# Tuning the mean nearest-neighbour distance of CoGe (P2_13) by thickness of a film with (001) faces

At what thickness of a film with (001) faces would the mean nearest-neighbour distance of CoGe (P2_13) reach 2.3726 Å, within 0.0008 Å? Calculations with PBE in GPAW 26.7.0 were used to find out. Only a fixed set of settings was available for the simulations: 7, 9.3, 11.6 and 13.9 Å.

The initial run was made at 7 Å and gave 2.3598 Å. An extreme setting opened the search and produced a value below the target. The next step therefore went the only way left, to 9.3 Å, where the result was 2.3661 Å. That step went the right way but not far enough, so the next run was at 11.6 Å, further on. It gave 2.3729 Å. This matched 2.3726 Å closely enough, and the search was complete.